The question here is which of 11 crystals that contain hafnium has a maximum zone-centre phonon frequency without LO shift of 726 cm⁻¹, within 20 cm⁻¹. The maximum zone-centre phonon frequency without LO shift is calculated with PET-MAD-S 1.6 in UPET 0.3.1, one candidate at a time. Here is the volume per atom of each candidate, as known from earlier calculations:

<table>
<tr><th>candidate</th><th>structure</th><th>volume per atom (Å³)</th></tr>
<tr><td>HfNF</td><td>half-Heusler</td><td>11.295</td></tr>
<tr><td>Zr4Hf3C2N5</td><td>I4mm</td><td>12.200</td></tr>
<tr><td>ZrHfO4</td><td>P-4m2</td><td>11.202</td></tr>
<tr><td>Hf2Ti3C5</td><td>R-3m</td><td>11.152</td></tr>
<tr><td>ZrHfSiGe</td><td>Pm</td><td>17.843</td></tr>
<tr><td>HfMoO5</td><td>Pmn2_1</td><td>14.295</td></tr>
<tr><td>SrHfSb6</td><td>Cm</td><td>28.771</td></tr>
<tr><td>HfTi2MoN4</td><td>P3m1</td><td>10.063</td></tr>
<tr><td>HfMoSiC</td><td>R3m</td><td>14.088</td></tr>
<tr><td>HfRuC</td><td>P-62m</td><td>12.403</td></tr>
<tr><td>Hf2TiC3</td><td>I4/mmm</td><td>11.813</td></tr>
</table>

What helps here is that, for crystals that contain hafnium, earlier results show a larger volume per atom mostly going with a lower maximum zone-centre phonon frequency without LO shift. I picked candidates on that basis.

The first calculation, for ZrHfSiGe, gave 338 cm⁻¹. The value is too low, so the next choice was Hf2Ti3C5, whose volume per atom is smaller at 11.152 Å³. It came out at 713 cm⁻¹. That matches the target of 726 cm⁻¹ within the tolerance, so this is the crystal I was looking for. It took two runs to find it.